Search over 13 crystals that contain hafnium. Target basal-plane Drude plasma energy: 3.19 eV within 0.20 eV. Each candidate is a separate r2SCAN calculation in the unnamed plane-wave code. Earlier calculations give the volume per atom for every candidate. These values are listed here.

\begin{tabular}{lrr}
\hline
candidate & structure & volume per atom (Å³) \\
\hline
Hf2TiC3 & I4/mmm & 11.786 \\
Hf2TiC2N & P-3m1 & 11.480 \\
LaHfN2 & R-3m & 14.308 \\
HfTaN2 & P-3m1 & 11.347 \\
HfMoSi4 & P4/mmm & 14.580 \\
Zr2HfCN2 & I4/mmm & 12.216 \\
HfTaNbRu3 & P4mm & 16.130 \\
HfNiGe & P6\_3mc & 15.500 \\
ScHfSb & P4/nmm & 22.833 \\
HfNbVN3 & I4mm & 10.574 \\
HfS & NiAs type & 16.954 \\
Zr2Hf2O & P4/mmm & 18.504 \\
ScHfAl & P4/nmm & 22.020 \\
\hline
\end{tabular}

For crystals that contain hafnium, earlier results link volume per atom and basal-plane Drude plasma energy. A larger volume per atom mostly means a lower basal-plane Drude plasma energy. The next candidate is chosen on that basis.

First: Zr2HfCN2. Result: 7.27 eV. That is too high. Next comes a crystal with a larger volume per atom: ScHfAl, at 22.020 Å³. It gives 3.05 eV. This is the crystal that was looked for. The search ends here.